Volume per atom of Si5Ge3 (Cm) as a function of strain along [100] under uniaxial stress

For Si5Ge3 (Cm), which strain along [100] under uniaxial stress gives a volume per atom of 21.157 Å³, within 0.030 Å³? Each run is a PBEsol calculation in VASP 6.6.1. Runs can be made only at 0, +1, +2 and +3 %. Settings in between cannot be run.

The first run is at 0 %. It gives 20.944 Å³. Because stretching a crystal usually gives it more volume and the current value is too low, the next setting to try is +2 %. This yields 21.207 Å³.

Between 0 % and +2 % the value crosses the target. The run at +1 % gives 21.072 Å³. Neighbouring settings +1 % and +2 % bracket the target 21.157 Å³. Both results miss the tolerance. So no available setting works. The nearest result belongs to +2 %: 21.207 Å³. Interpolating linearly gives about +1.6 %.